We look for a maximum gap near the Fermi level of 0.68 eV, within 0.05 eV, among 11 point defects in crystals that contain bismuth. Each candidate gets its own PBEsol calculation in GPAW 26.7.0. The distance to the site's neighbours of every candidate has been calculated before. These values appear in the table.

| candidate | crystal structure | defect | mean distance to neighbours (Å) |
|---|---|---|---|
| Zn2BiSbO6 | R-3 | Se-doped, cell of 30 atoms | 2.58 |
| AlBiO3 | R3c | Pb-doped, cell of 40 atoms | 2.24 |
| ZnBi2Se4 | – | 6.25% As, sheet | 2.60 |
| B3BiSbAs | P3m1 | Si-doped, cell of 24 atoms | 2.10 |
| NaBiTe2 | R3m | 12.5% Mg | 2.81 |
| BiSb3Te3S3 | – | Mg-doped, sheet, cell of 20 atoms | 2.78 |
| Cs2AgBiF6 | Fm-3m | Zn-doped, cell of 40 atoms | 2.32 |
| InBi2SbTe6 | – | Pb-doped, sheet, cell of 20 atoms | 3.13 |
| Ca3BiN | Pm-3m | 25% Sn | 3.41 |
| BiSbTe2S | – | 12.5% P, sheet | 2.66 |
| Ge2Bi2Se5 | – | 5% Br, sheet | 3.04 |

For point defects in crystals that contain bismuth, distance to the site's neighbours and maximum gap near the Fermi level mostly move in opposite directions in earlier results. A larger distance to the site's neighbours thus points to a smaller maximum gap near the Fermi level. This rule is limited to point defects in crystals that contain bismuth. For the first candidate, Mg-doped BiSb3Te3S3, the maximum gap near the Fermi level is 0.62 eV. Too low. Next comes BiSbTe2S with 12.5% P, whose distance to the site's neighbours is smaller at 2.66 Å. Its result is 0.69 eV. This is within the tolerance. The search is complete.